Search over the strain along [001] under uniaxial stress for a target band gap of SnSeS (P2/m)

We searched for the strain along [001] under uniaxial stress that brought the band gap of SnSeS (P2/m) to 0.980 eV, within 0.009 eV, using r2SCAN+D3(BJ)-ATM calculations performed with the unnamed code. The grid of settings comprised 0, +1, +2 and +3 % only.

The initial setting was 0 %, giving 1.107 eV. A value that was too high came from the first run, which used an extreme setting. The remaining settings all lay on one side, so +2 % was taken next, with a result of 0.982 eV. With this result inside the tolerance, the search ended.